## Finding the biaxial strain in the (11-20) plane that gives GaAlN2 (P3m1) a target volume per atom

The task is to find the biaxial strain in the (11-20) plane at which GaAlN2 (P3m1) has a volume per atom of 10.95 Å³, to within 0.02 Å³. The volume per atom is calculated with PET-OMat-S in UPET. We are restricted to runs at -1.5, -0.75, 0, +0.75 and +1.5 %.

The search begins with a run at 0 %, which gives 11.19 Å³. It is known that stretching a crystal usually gives it more volume. Since the value so far is too high, this points the search toward −1.5 %, and that setting gives 10.95 Å³. Since this value lies within the tolerance, no further run is needed.